### Setting the pressure to match a wanted volume per atom for Ba2SrO3 (Cmcm)

This search looks for the pressure that brings the volume per atom of Ba2SrO3 (Cmcm) to 19.08 Å³ within 0.06 Å³, using the unnamed code with r2SCAN+D3(BJ)+SOC. You can choose from 0, 1.5, 3, 4.5 and 6 GPa. Other settings cannot be run.

We start at 3 GPa and get 18.43 Å³.

The current result is too low. It is known that pressure lowers the volume per atom, so the search continues with 0 GPa. This gives 19.08 Å³. This meets the target within the tolerance. The search took two runs in total.